Which of 9 crystals that contain hafnium has a formation energy of -3.277 eV/atom, to within 0.090 eV/atom? To answer this, the formation energy is calculated for individual candidates in turn, using r2SCAN in VASP.

Values of the mean nearest-neighbour distance from earlier calculations are available for all candidates and are tabulated below.

| candidate | structure | mean nearest-neighbour distance (Å) |
|---|---|---|
| HfTiC | Cmmm | 2.1757 |
| HfNF | half-Heusler | 2.2161 |
| HfSi2GeO8 | Pmmm | 1.8412 |
| HfTiN2 | R-3m | 2.1875 |
| HfNiSi2 | Pmn2_1 | 2.4405 |
| MgHfAl2O6 | R32 | 1.9007 |
| HfAlAu | half-Heusler | 2.7010 |
| HfTi2Pb3O9 | Pmm2 | 2.0296 |
| Sr2HfRuO6 | I4/m | 2.1235 |

Among crystals that contain hafnium, a larger mean nearest-neighbour distance has in earlier results mostly gone with a higher formation energy. The choice of candidates is guided accordingly.

1. The first candidate is HfNF, whose formation energy comes out as -2.710 eV/atom.
2. The result lies above the target, so HfTi2Pb3O9 is taken next because of its smaller mean nearest-neighbour distance of 2.0296 Å. It gives -2.668 eV/atom.
3. The calculation for HfTi2Pb3O9 runs against the rule of thumb, moving the result away from the target. Other influences besides the mean nearest-neighbour distance must be present. The search continues. To lower the result, the next crystal has a smaller mean nearest-neighbour distance: MgHfAl2O6, at 1.9007 Å. Its calculation gives -3.314 eV/atom.

This crystal meets the target of -3.277 eV/atom within the tolerance and is the one sought.